### Volume per atom of Ba3PbO (Pm-3m) as a function of share of Ba replaced by Ca

Task: find the share of Ba replaced by Ca at which Ba3PbO (Pm-3m) has a volume per atom of 30.62 Å³ (tolerance 0.50 Å³). Method: MACE-MPA-0, in MACE. Runs can be made only at 0, 33.3, 66.7 and 100 %.

First run, at 0 %: 33.89 Å³.

Since the first run already sat at an end of the range and came out too high, every remaining candidate lies on one side of it. Next: 33.3 %. Result: 30.89 Å³. This is close enough to the target, and the search ends here after two runs.